Which of the crystals of three elements has the wanted band gap

Candidates are 13 crystals of three elements. Want band gap at 4.94 eV, within 0.10 eV. PBEsol in Quantum ESPRESSO, one at a time. Relaxation was done separately, with PBE.

Each candidate's mean atomic mass is already available. Here it is.

```
candidate,structure,mean atomic mass (u)
NiCu2Pt,Pmm2,95.22
AlFeNi2,P4/mmm,50.05
Y3AlN4,R-3m,43.72
Ni2SiGe,P2_1/m,54.53
HfSiC2,R3m,57.65
LaRu3Si2,P6/mmm,83.05
BeSiN2,Pna2_1,16.28
NaIO4,I4_1/a,35.65
TiPdSi2,Pmn2_1,52.61
SiGeO4,P2_12_12,27.45
TiSnO4,Cmmm,38.43
TiBrCl,P4/nmm,54.41
TaVN2,P-3m1,64.98
```

For crystals of three elements, a higher mean atomic mass mostly goes with a smaller band gap. That is from earlier results. We use it to pick the next candidate. First candidate: NaIO4. Band gap: 1.87 eV. This is below the target, so a crystal with a lower mean atomic mass is next: BeSiN2, with 16.28 u. It gives 4.97 eV. So this crystal meets the target of 4.94 eV. Search finished after two runs.